**Setting the biaxial strain in the (11-20) plane to reach a target product of resistivity and mean free path in ZrB2 (P6/mmm)**

At which biaxial strain in the (11-20) plane does the product of resistivity and mean free path of ZrB2 (P6/mmm) come to 22.60 ×10⁻¹⁶ Ω m², within 0.03 ×10⁻¹⁶ Ω m²? We answered this with r2SCAN calculations in the unnamed plane-wave code. Only -2.4, -1.6, -0.8 and 0 % are available as settings for the runs.

The run at 0 % gives 23.22 ×10⁻¹⁶ Ω m². The result of the first run was too high. That run used a setting at the end of the range, so only one side was left to search. With −1.6 %, the value was 22.80 ×10⁻¹⁶ Ω m². A straight line through the last two runs points to about −2.36 %. The run at −2.4 %, the nearest setting, gives 22.61 ×10⁻¹⁶ Ω m². This is within the tolerance, and the search ends.